Calculations with r2SCAN in VASP 6.6.1 serve to find the biaxial strain in the (010) plane that brings the strain normal to the plane of SrRuO3 (Imma) to 1.473 %, to within 0.100 %. Calculations are available only at -2, -1, +1 and +2 %, so the answer must be chosen from these settings.

A first calculation at +2 % yields -1.156 %. It is known that a crystal that is stretched in a plane usually gets thinner across it. The present value is too low, so the search moves to +1 % and obtains -0.623 %.

The last two points, joined by a straight line, meet the target at roughly -2.9 %. The closest available setting is -2 %, with a result of 1.427 %. The target of 1.473 % is thereby reached within the tolerance, after three runs in total.